### Tuning the density of TaCu3As2I2 (Cmm2) through the biaxial strain in the (010) plane

The question was what biaxial strain in the (010) plane brings the density of TaCu3As2I2 (Cmm2) to 6.293 g/cm³, give or take 0.010 g/cm³. I searched for the answer with PET-MAD-S 1.6 in UPET 0.3.1. The settings available to me are -1.5, -0.75, 0, +0.75 and +1.5 %, and nothing in between.

My first run, at 0 %, gave 6.350 g/cm³. The value so far was too high. Since stretching a crystal usually lowers its density, I knew which side to go to, and the next run at +0.75 % gave 6.296 g/cm³. That falls within the tolerance, so I did not need further runs. It took two runs in all.